### Biaxial strain in the (11-20) plane as a control on the band gap of Sc2Ge2Te5 (P-3m1)

The task was to find the biaxial strain in the (11-20) plane that brought the band gap of Sc2Ge2Te5 (P-3m1) to 0.66 eV, within 0.01 eV. Calculations were done with rev-vdW-DF2 in VASP. Runs were possible only at -1, -0.5, 0, +0.5 and +1 %.

At 0 %, the first result was 0.64 eV. The value was below the target, and the direction was not yet known, so we tried +0.5 % next. This gave 0.66 eV. The value was within the tolerance, which ended the search.